### How biaxial strain in the (0001) plane controls the mean nearest-neighbour distance of Si2GeC (R3m)

Goal of this search: a mean nearest-neighbour distance of 2.0760 Å for Si2GeC (R3m), with a tolerance of 0.0020 Å. The setting varied is biaxial strain in the (0001) plane. Calculations use PET-OMat-S in UPET. We may pick from 0, +1.5, +3 and +4.5 %. No other setting can be run.

The first run, at 0 %, gives 2.0535 Å. Our value is too low. Because stretching a crystal usually moves its atoms apart, the search moves toward +3 %. That run gives 2.0751 Å. The result matches 2.0760 Å within the tolerance. We stop here.